Calculations with r2SCAN in VASP 6.6.1, carried out for one candidate at a time, are used to find which of 12 point defects in crystals that contain nitrogen has a defect formation energy of 9.162 eV within 0.300 eV. Earlier calculations give the outward shift of the neighbours of each candidate, as listed in the following table.

```
candidate,crystal structure,defect,mean outward shift of neighbours (Å)
Hf5CN4,R-3m,"N vacancy (site 1 of 2), cell of 29 atoms",0.04
Ga3In2N5,R3m,"N vacancy (site 3 of 5), cell of 29 atoms",-0.10
HfSi2Ge2SnN8,P1,"Si vacancy (site 2 of 2), cell of 27 atoms",0.28
Al3Ga2In3N8,P3m1,"Al-on-Ga antisite (site 2 of 2), cell of 48 atoms",-0.05
Nb3MoN4,P-6m2,"Mo-on-Nb antisite (site 2 of 2), cell of 32 atoms",-0.02
ScZr2InN4,R3m,"In-on-Zr antisite (site 1 of 2), cell of 32 atoms",0.00
HfTi5N6,P2/m,"Ti vacancy (site 3 of 3), cell of 23 atoms",0.09
YIn3N4,Pm-3m,"Y vacancy, cell of 31 atoms",0.06
ScGaN2,P3m1,"Ga-on-Sc antisite, cell of 36 atoms",-0.11
YSc5N6,C2/m,"N vacancy (next to 6 Sc), cell of 35 atoms",0.09
Si3N4,P6_3/m,"N vacancy (site 1 of 2), cell of 27 atoms",-0.08
TaNbN,P31m,"Nb vacancy, cell of 26 atoms",0.06
```

For point defects in crystals that contain nitrogen, previous results show a higher defect formation energy in most cases where the outward shift of the neighbours is larger. This relation directs the search.

For the first candidate, the N vacancy in Hf5CN4, the calculation gives 3.735 eV. Since the result is too low, the Si vacancy in HfSi2Ge2SnN8 is chosen next for its larger outward shift of the neighbours (0.28 Å). Its calculation yields 9.129 eV. With its result inside the tolerance, this crystal is the one sought, and no further candidates are examined.